# Required strain along [100] under uniaxial stress for a given volume per atom of Nb2O5 (Cmmm)

This memo records a search for the strain along [100] under uniaxial stress at which Nb2O5 (Cmmm) reaches a volume per atom of 13.975 Å³, give or take 0.010 Å³. All runs use PBE in the unnamed code. The settings open to me are -2.4, -1.2, 0, +1.2 and +2.4 %. Nothing in between can be run.

My first setting was 0 %, which gives 14.072 Å³. Status: the value is too high. From physics, stretching a crystal usually gives it more volume. I therefore ran -1.2 % next, which returned 14.011 Å³. A straight line through the last two runs reaches the target at about -1.9 %. The nearest available setting is -2.4 %, which gives 13.953 Å³. Conclusion: no available setting gives 13.975 Å³ within tolerance. The results for -2.4 % and -1.2 %, which sit next to each other, fall on either side of it. -2.4 % comes closest with 13.953 Å³. Interpolating linearly between the two, I expect the target at about -1.9 %.